**Determination of the biaxial strain in its plane at which NbSe2 (single layer) attains a given film height**

Calculations with MACE-MPA-0 in MACE are used to determine the biaxial strain in its plane at which the film height of NbSe2 (single layer) equals 3.30 Å, within 0.01 Å. Only a limited set of settings is available for the calculations, namely 0, +1.2, +2.4 and +3.6 %.

A starting value of 3.35 Å is obtained at 0 %.

The first run was made at the extreme setting, and the value obtained is too high. Only settings on one side remain, so +1.2 % is taken next. It gives 3.32 Å.

If the last two points are joined by a straight line, the target is met at roughly +2.0 %. At +2.4 %, the nearest setting that can be used, the result is 3.30 Å.

This value is accepted, as it lies within the tolerance of the target.

In the table that follows, the runs are reproduced in the sequence in which they were carried out.

\begin{tabular}{lr}
\hline
strain (\%) & height (Å) \\
\hline
0 & 3.35 \\
1.2 & 3.32 \\
2.4 & 3.30 \\
\hline
\end{tabular}